Finding the pressure that gives CsO2 (I4/mmm) the wanted volume per atom

This search looks for the pressure at which the volume per atom of CsO2 (I4/mmm) hits 24.368 Å³ to within 0.200 Å³, using MACE-MPA-0 as implemented in MACE 0.3.16. Runs are possible only at 0, 2, 4 and 6 GPa.

We start at 4 GPa and get 21.102 Å³.

Our last value was too low, and since pressure lowers the volume per atom, we know where to look next. The run at 0 GPa gives 24.400 Å³.

The result lies within the tolerance, and we stop the search at this point.